I want to find which of the 14 crystals that contain chlorine reaches an effective hole mass of 1.000 mₑ, within 0.060 mₑ. To answer this I calculate one candidate at a time with PBEsol in GPAW. From earlier calculations I already have the band gap of every candidate. They are listed here.

```
candidate               band gap (eV)
Mg2Ge2N3Cl3 (R3)                  1.8
Cs2LiGaCl6 (R-3m)                 3.1
CsRbPb2Cl6 (P4/mmm)               1.7
Rb2Ge2Br3Cl3 (P-4m2)              0.3
CsRbSnPbCl6 (P2/m)                1.4
K2TeBr3Cl3 (R3m)                  2.1
CsScCl4 (R-3m)                    2.8
Cs2SnPbBr2Cl4 (I4/mmm)            0.8
CsTlGe2Cl6 (P4/mmm)               0.5
RbPbIBrCl (Pmmm)                  1.2
CsAuBr2Cl (Cm)                    0.3
Cs2Sn2BrCl5 (Cmmm)                0.4
Rb2SnPbCl6 (P4/m)                 1.4
TiZnCl6 (R-3)                     1.7
```

For crystals that contain chlorine, earlier results link a larger band gap to a larger effective hole mass in most cases. That guided which candidate I took. I began with CsRbPb2Cl6. Its effective hole mass comes out as 0.168 mₑ. The value lies below the target, which points to a larger band gap. The next candidate is CsScCl4, with 2.8 eV, and it yields 1.028 mₑ. That matches the target of 1.000 mₑ, and the search ends after two runs.